### Density across crystals with the fluorite structure: a screening study

Which of the 12 crystals with the fluorite structure reaches a density of 4.006 g/cm³, within 0.300 g/cm³? To answer this, PBE calculations in CP2K are run for one candidate at a time. Each candidate's mean atomic mass, known beforehand, appears in the table below.

```json
[
  {"candidate": "ZrH2", "mean atomic mass (u)": 31.1},
  {"candidate": "MoSi2", "mean atomic mass (u)": 50.7},
  {"candidate": "ScH2", "mean atomic mass (u)": 15.7},
  {"candidate": "WSi2", "mean atomic mass (u)": 80.0},
  {"candidate": "SiO2", "mean atomic mass (u)": 20.0},
  {"candidate": "AuGe2", "mean atomic mass (u)": 114.1},
  {"candidate": "SnO2", "mean atomic mass (u)": 50.2},
  {"candidate": "NiCu2", "mean atomic mass (u)": 61.9},
  {"candidate": "CrSi2", "mean atomic mass (u)": 36.1},
  {"candidate": "HfO2", "mean atomic mass (u)": 70.2},
  {"candidate": "CdH2", "mean atomic mass (u)": 38.1},
  {"candidate": "NiW2", "mean atomic mass (u)": 142.1}
]
```

The choice draws on earlier results for crystals with the fluorite structure: those with a higher mean atomic mass mostly show a higher density. Starting with ScH2, the calculation gives 2.889 g/cm³. The value lies below the target, so the search turns to a higher mean atomic mass and takes ZrH2, at 31.1 u. This gives 5.515 g/cm³. According to a straight line through the last two points, a mean atomic mass of about 22.3 u should meet the target. The closest remaining choice, SiO2 at 20.0 u, gives 4.138 g/cm³. This crystal is the one the search was looking for, found after three runs.